Choosing the share of Ge replaced by Al that gives Ge3C (Cm) its target lattice parameter b

Task: determine the share of Ge replaced by Al for which the lattice parameter b of Ge3C (Cm) equals 3.4852 Å to within 0.0050 Å, using MACE-MPA-0 calculations in MACE 0.3.16. The runs are restricted to 0, 3.7, 5.56 and 11.11 %, and no other settings are available.

At 0 % the result is 3.5316 Å. The first run, at the outermost setting, gave a value that is too high. With that, the search can only move in one direction. Next comes 5.56 %, with a result of 3.4699 Å. A straight line through the two latest results meets the target near 4.2 %, so the next run is at 3.7 %: 3.4847 Å. The result agrees with the target of 3.4852 Å within the tolerance, so no further runs are needed.